This section searches 11 crystals of three elements for a minimum direct gap of 3.290 eV within 0.200 eV, calculating one candidate after another with HSE06 in VASP. Structures: relaxed with PBEsol prior to these calculations. Known mean atomic mass of the candidates:

```
candidate        mean atomic mass (u)
VInO4 (I4_1/a)                  38.29
Mg4CdS5 (I-4m2)                 36.99
Ga2InN3 (P3m1)                  49.38
Cd2HgTe3 (P3m1)                134.70
ZnSO4 (F-43m)                   26.91
Pb3IF5 (Cmc2_1)                 93.72
CaZn2P2 (P-3m1)                 46.56
Ge2TeSe (P3m1)                  87.96
CdHg2Se3 (Cm)                  125.08
Ge3Sn3N8 (R-3m)                 49.01
LaAlO3 (P-3m1)                  42.78
```

The choice is guided by earlier results for crystals of three elements, in which a higher mean atomic mass was mostly accompanied by a smaller minimum direct gap.

Starting with ZnSO4, the calculated minimum direct gap is 6.471 eV.

The result exceeds the target. The next candidate has a higher mean atomic mass: Ge2TeSe (87.96 u), giving 0.664 eV.

From a straight line through the two latest results, the mean atomic mass sought is about 60.35 u, so Ga2InN3, whose mean atomic mass of 49.38 u is nearest among those remaining, is calculated next. It gives 1.591 eV.

Since the value lies below the target, Mg4CdS5 is chosen for its lower mean atomic mass of 36.99 u. It yields 3.826 eV.

A linear estimate gives about 39.96 u for the mean atomic mass required. Among the candidates not yet calculated, VInO4 is closest at 38.29 u. Its result is 3.233 eV.

The tolerance is met, and this crystal is the one looked for. The search took five runs.